# Searching over the pressure for a target lattice parameter a in CoAuAs (P-62m)

In this example we ask at which pressure the lattice parameter a of CoAuAs (P-62m) reaches 7.1871 Å, within 0.0040 Å. We answer the question with calculations using PBEsol in GPAW 26.7.0. Only the settings 0, 2.5, 5 and 7.5 GPa are available for the calculations.

To begin with, we try 0 GPa, and the result is 7.2626 Å. Our result is too high, and we use what is known to decide the next step. As pressure usually shortens the lattice parameters, the appropriate setting is 5 GPa. With it we obtain 7.2105 Å. A straight line through the last two results reaches the target at about 7.2 GPa. The nearest available setting is 7.5 GPa, which gives 7.1856 Å. The result meets the target of 7.1871 Å within the tolerance, and no further runs are needed.